**Searching among films that contain calcium for a prescribed ionisation energy**

This search targets an ionisation energy of 6.696 eV, within 0.300 eV, among 16 films that contain calcium. Each candidate is calculated separately with HSE06@PBE in GPAW 26.7.0. All structures had been relaxed with r2SCAN prior to these calculations.

Earlier calculations give the band gap of each candidate:

| candidate | crystal structure | film | band gap (eV) |
|---|---|---|---|
| CaZnF4(001) | I4_1/a | 8.2 Å | 7.52 |
| CaCl2(010) | Pnnm | 16.0 Å | 6.85 |
| CaClF(11-20) | P6_3/mmc | 3.9 Å | 7.42 |
| CaBe2As2(11-20) | P-3m1 | 5.8 Å | 1.44 |
| CaZn2P2(10-11) | P-3m1 | 6.1 Å | 1.76 |
| CaI2(001) | Pnnm | 6.8 Å | 4.49 |
| CaH2(010) | Pnma | 7.1 Å | 4.28 |
| CaMoO4(001) | I4_1/a | 11.3 Å | 5.19 |
| SrCaZn4P4(010) | C2/m | 8.0 Å | 2.04 |
| Ca2BrN(11-20) | R-3m | 3.7 Å | 1.97 |
| Ca2ZnN2(100) | I4/mmm | 3.6 Å | 1.25 |
| CaC2(110) | I4/mmm | 10.8 Å | 2.81 |
| CaZnBiF(100) | P4/nmm | 8.4 Å | 0.55 |
| Ca2Si(111) | antifluorite | 4.1 Å | 0.98 |
| CaBrCl(110) | P2/m | 14.2 Å | 5.89 |
| Ca3SeS2(11-20) | P-6m2 | 4.0 Å | 3.74 |

The choice of the next candidate follows a trend seen in earlier results for films that contain calcium: a larger band gap mostly accompanies a higher ionisation energy.

First, CaClF(11-20) is calculated, yielding 9.204 eV.

The result exceeds the target. We turn to CaMoO4(001), whose band gap is smaller at 5.19 eV, and obtain 8.560 eV.

To lower the result, the search moves to a smaller band gap with Ca3SeS2(11-20) (3.74 eV), which gives 5.903 eV.

Drawing a straight line through the last two results suggests a band gap near 4.17 eV. The nearest remaining candidate is CaH2(010) (4.28 eV), giving 5.212 eV.

The result for CaH2(010) moved away from the target, against the rule of thumb, so band gap does not account for everything. Since the value lies below the target, we choose CaI2(001), a crystal with a larger band gap (4.49 eV). It returns 6.503 eV.

This crystal meets the target of 6.696 eV within the tolerance, so the search stops here.